# Minimum direct gap among crystals that contain boron

Here the target is a minimum direct gap of 2.6 eV, within 0.1 eV. There are 9 crystals that contain boron to choose from. We work through them one at a time with LDA in GPAW. The structures were relaxed beforehand with r2SCAN+D3(BJ). The table below gives the known mean atomic mass of each candidate.

| candidate | mean atomic mass (u) |
|---|---|
| AlB3PN3 (Pmm2) | 16.6 |
| AlB7P8 (Pmm2) | 21.9 |
| AlB7N8 (P-6m2) | 13.4 |
| AlBAs2 (Pmm2) | 46.9 |
| B2PN (Amm2) | 16.7 |
| AlB4As2N3 (Cm) | 26.2 |
| InB3PN3 (Pmm2) | 27.5 |
| B4PN3 (P-6m2) | 14.5 |
| AlBN2 (Pmm2) | 16.5 |

Earlier work on crystals that contain boron helps here. In those crystals, the minimum direct gap mostly falls as the mean atomic mass rises. So we pick candidates accordingly.

1. First up is AlB3PN3, with a result of 1.5 eV.
2. The result is below the target. We move to AlB7N8, with a lower mean atomic mass of 13.4 u. Its result is 2.6 eV.

The search ends here. This crystal is the one.